We want to find the share of Si replaced by Pb at which the mean nearest-neighbour distance of Si3Ge3SnC (Amm2) comes to 2.35 Å, to within 0.02 Å, using PBEsol calculations in the unnamed code. The available settings are 0, 33.3, 66.7 and 100 %, and any answer must come from this list.

The first run, at 100 %, gives 2.52 Å.

The first run already used the setting at the end of the range, and its value came out too high. Only settings on one side remain, so the next run used 33.3 %, which gave 2.23 Å.

A straight line through the last two runs reaches the target at about 61 %. The nearest setting available is 66.7 %, and it gives 2.35 Å.

The value is within the tolerance, and we stopped the search at this point, after three runs in total.